## Choosing the share of Ni replaced by Co that gives MnNi6Pt (Fm-3m) a target lattice parameter a

At which share of Ni replaced by Co does MnNi6Pt (Fm-3m) reach a lattice parameter a of 7.125 Å, within 0.001 Å? This is answered with PBEsol calculations in VASP. Only the settings 0, 33.3, 66.7, 83.3 and 100 % are available for calculation.

The search starts at 100 %, which gives 7.108 Å. At the starting setting, which lies at one end of the range, the value came out too low. All remaining candidates lie on one side of this setting. Of these, 66.7 % was run next. Its result is 7.117 Å. The last two runs, joined by a straight line, point to about 37 %. The closest available setting, 33.3 %, gives 7.120 Å. The last step moved toward the target without reaching it. Going further, the run at 0 % gives 7.125 Å. This result matches the target of 7.125 Å within the tolerance. The search ends here, after four runs.